# Biaxial strain in the (001) plane needed for a given minimum direct gap in CaMgSi2O6 (C2/c)

Calculations with mBJ, run in VASP 6.6.1, were used to find the biaxial strain in the (001) plane that brings the minimum direct gap of CaMgSi2O6 (C2/c) to 7.254 eV, allowing a deviation of 0.010 eV. The geometries are taken from an earlier relaxation carried out with r2SCAN. Calculations for this entry are available only at -2, -1, 0, +1 and +2 %.

At 0 %, the starting point, the calculation yields 7.325 eV. That is above the target, but one run alone does not reveal the direction to take. A second run at -1 % yields 7.384 eV. A straight line through the last two runs reaches the target at about +1.2 %. The nearest available setting is +1 %, which gives 7.260 eV. At +1 % the calculation gives 7.260 eV, which is close enough to 7.254 eV. In all, three runs were needed.